Calculations with GLLB-SC in GPAW 26.7.0 were run to find the strain along [010] under uniaxial stress that brings the minimum direct gap of GeSn3O8 (C2/m) to 3.137 eV, within 0.010 eV. The crystal structures were relaxed with PBEsol before these calculations. At present, runs can be set up at -2.4, -1.6, -0.8 and 0 % only.

Starting at 0 %, the calculation yields 2.913 eV. A value that is too low, from a first run at an extreme setting, leaves settings on one side only. Next in line was -0.8 %, which gave 2.988 eV.

From a linear estimate through the last two runs, the target lies at about -2.39 %. The closest setting, -2.4 %, gives 3.138 eV. The target is reached at -2.4 %, with 3.138 eV.